### Selection of crystals that contain tin by shear modulus

To find which of 13 crystals that contain tin came to a shear modulus of 102.6 GPa, within 3.0 GPa, candidates were calculated singly in VASP 6.6.1 with r2SCAN.

Below, each candidate is listed with its volume per atom, taken from earlier calculations.

```
candidate,volume per atom (Å³)
Mg4SiSnO8 (F-43m),10.4
SiGe2Sn (P-4m2),24.8
Be2SiSnSb4 (I-4),26.5
SnTe (NiAs type),33.0
KSnAs (P6_3mc),31.7
Be2SiSnSb3As (P1),24.9
HfSnO4 (P-42_1m),12.3
Si3SnO8 (Cmmm),8.8
Mg3Sn (Cu3Au type),22.0
PtSnO4 (P2/m),11.6
MnRu2Sn (Heusler),14.9
CeSn3 (Cu3Au type),25.8
Sn4TeSe2S (Pmmm),27.6
```

The choice of candidates followed earlier results for crystals that contain tin, in which a larger volume per atom mostly came with a lower shear modulus. Be2SiSnSb3As was calculated first. Its shear modulus was 41.3 GPa. A candidate with a smaller volume per atom was needed because the result was too low. MnRu2Sn, with 14.9 Å³, gave 102.9 GPa. The crystal therefore met the requirement, and the search stopped here.